The aim was to find the biaxial strain in the (0001) plane at which the mean nearest-neighbour distance of AlFeBi2O6 (R-3) reached 2.053 Å, within 0.002 Å. Calculations with PBE in VASP were used. Runs were possible only at -2, -1, 0, +1 and +2 %.

The first run, at +2 %, gave 2.060 Å. It is known that stretching a crystal usually moves its atoms apart. Because the current value was too high, +1 % was chosen next. It gave 2.053 Å. The tolerance was met at this point, and the search for 2.053 Å was complete.